For Mn3As2 (C2/m) we set out to find the share of Mn replaced by Hf at which its lattice parameter a reaches 14.6589 Å, within 0.0700 Å, by calculation with PBEsol in the unnamed plane-wave code. The calculations could only be carried out at 0, 16.7, 66.7, 83.3 and 100 %, so the answer has to be read from these settings.

Our starting point was 0 %, where the calculation gave 12.3409 Å. Since the first result was too low and had come from a setting at the edge of the range, every remaining candidate lay on a single side of it. The search moved to 16.7 %, and this run gave 13.0818 Å. From a linear estimate based on the last two runs we expected the target at about 52 %, so we ran at 66.7 %, the closest setting available, and obtained 14.4493 Å. The value moved toward the target but did not reach it, so we pushed on to 83.3 % and obtained 14.7995 Å. The search ended without a setting that meets the tolerance. The target of 14.6589 Å lies between the results for the neighbouring settings 66.7 % and 83.3 %, but neither comes close enough, and the nearer of the two is 83.3 % with 14.7995 Å. A straight line between the two results reaches the target at about 77 %.